Among 11 crystals of space group R32, one with a formation energy of -0.73 eV/atom, within 0.10 eV/atom, was sought. Each candidate was calculated in turn with SCAN in VASP. Earlier calculations had already given the mean nearest-neighbour distance for every candidate, as shown in the following table.

```
candidate,mean nearest-neighbour distance (Å)
SrZrAl2O6,1.95
BaZrAl2O6,1.99
ZrAl2PbO6,1.97
YAlO3,2.00
TaMo2N3,2.19
Mo3P2C,2.34
TaW2N3,2.19
CaZrAl2O6,1.93
TaV2N3,2.10
Nb3Al2Mo3,2.60
LuYAl2O6,1.94
```

Earlier results for crystals of space group R32 showed that those with a larger mean nearest-neighbour distance mostly had a higher formation energy. This guided the choice of candidates.

The first calculation, for Nb3Al2Mo3, gave a formation energy of -0.24 eV/atom. Being too high, this pointed to a crystal with a smaller mean nearest-neighbour distance. The choice was Mo3P2C, with 2.34 Å, and it gave -0.30 eV/atom. Since the value was too high, TaMo2N3 was calculated next, as its mean nearest-neighbour distance of 2.19 Å was smaller. The result was -0.70 eV/atom. With this, the crystal matching -0.73 eV/atom had been found, after three runs.